Among 12 crystals of space group Cm, which one has a volume per atom of 22.75 Å³, to within 0.50 Å³? Each candidate is calculated in turn with PBEsol+D3(BJ), using SIESTA.

The following table gives the known mean atomic mass for each candidate.

<table>
<tr><th>candidate</th><th>mean atomic mass (u)</th></tr>
<tr><td>In2SeS</td><td>85.17</td></tr>
<tr><td>Ga4SbAsP2</td><td>67.19</td></tr>
<tr><td>AlGa6Sb2As5</td><td>75.96</td></tr>
<tr><td>AlIn4BAs5P</td><td>75.22</td></tr>
<tr><td>AlGaInP3</td><td>50.74</td></tr>
<tr><td>GaInH6N2F6</td><td>20.79</td></tr>
<tr><td>AlGaInN3</td><td>42.26</td></tr>
<tr><td>Mg2ZnCdS4</td><td>44.33</td></tr>
<tr><td>AlGa3In2N6</td><td>45.82</td></tr>
<tr><td>Zn6Cd2SeS7</td><td>57.53</td></tr>
<tr><td>Al2SeS</td><td>41.25</td></tr>
<tr><td>Ga2SeS</td><td>62.62</td></tr>
</table>

Previous work on crystals of space group Cm shows that a higher mean atomic mass mostly comes with a larger volume per atom, which gives us a sensible order in which to try the candidates. The first candidate is Zn6Cd2SeS7, whose volume per atom comes out at 20.69 Å³. This is too low, so the next candidate should have a higher mean atomic mass: Ga2SeS, with 62.62 u. It gives 22.04 Å³. From a straight line through the two most recent results, we need a mean atomic mass of about 65.30 u. Ga4SbAsP2, with 67.19 u, is the closest of the remaining candidates and gives 22.45 Å³. The target of 22.75 Å³ is met within the tolerance, so this is the crystal we wanted.